Calculations with rSCAN in GPAW are made for one candidate after another, to find which of 10 crystals that contain tellurium has a band gap of 2.870 eV within 0.090 eV. Before these calculations, the structures were relaxed with PBEsol, which is not the method used here.

The mean atomic mass is already known for each candidate and is listed below.

```
candidate	structure	mean atomic mass (u)
HgTe	zinc blende	164.1
GaInCu2Te4	I-4	102.8
FeTeSe	Pmn2_1	87.5
MgCdTe2	P-4m2	98.0
Ca4Te3Se	P-4m2	77.8
InCuTe2	R-3m	108.4
MgSnTe2	R-3m	99.6
PbTe	CsCl type	167.4
MgCdTe2	I-42d	98.0
AlCuTe2	P3m1	86.4
```

Previous calculations on crystals that contain tellurium show a tendency for the band gap to be smaller when the mean atomic mass is higher, and this informs the selection.

Starting with MgCdTe2 (P-4m2), the result is 2.025 eV.

The result falls short of the target, so the search turns to a lower mean atomic mass. With Ca4Te3Se, whose mean atomic mass is 77.8 u, the value is 2.891 eV.

Ca4Te3Se meets the target with 2.891 eV, after two runs.